Selecting one of the crystals of two elements by minimum direct gap

This section records a search among 11 crystals of two elements for one with a minimum direct gap of 1.2 eV, within 0.2 eV. Each candidate was calculated in turn with r2SCAN+rVV10 in the unnamed code.

Earlier calculations give the volume per atom of all candidates, as listed below.

| candidate | volume per atom (Å³) |
|---|---|
| Y2O3 (R-3c) | 14.44 |
| AlS (P6_3/mmc) | 21.83 |
| GeO2 (C222_1) | 15.60 |
| WS2 (P6_3/mmc) | 18.12 |
| SnS2 (R-3m) | 25.74 |
| SiGe (P3m1) | 21.23 |
| Te2C (Pa-3) | 35.27 |
| BN (rock salt) | 5.31 |
| HC2 (P2_1/c) | 9.39 |
| ScN (zinc blende) | 14.37 |
| InTe (R3m) | 35.77 |

I relied on a trend seen in earlier results for crystals of two elements: where the volume per atom is larger, the minimum direct gap mostly falls. I started with WS2, which gives 1.9 eV. Since the result is too high, the next candidate has a larger volume per atom. I chose SiGe (21.23 Å³), which gives 1.2 eV. This is the crystal sought, with a value that matches 1.2 eV within the tolerance.